## Share of In replaced by Sc as a means of fixing the longitudinal speed of sound of InCuO2 (R-3m)

For InCuO2 (R-3m), the share of In replaced by Sc is sought that gives a longitudinal speed of sound of 5.93 km/s, with a tolerance of 0.08 km/s. All runs use MACE-MPA-0 in MACE. Calculations can be carried out at the following settings only: 0, 33.3, 66.7 and 100 %.

The first run is made at 33.3 % and gives 5.45 km/s.

The result lies below the target. A single run cannot indicate the direction of change, so a second is made at 66.7 %, returning 5.91 km/s.

With this result inside the tolerance, the search is concluded.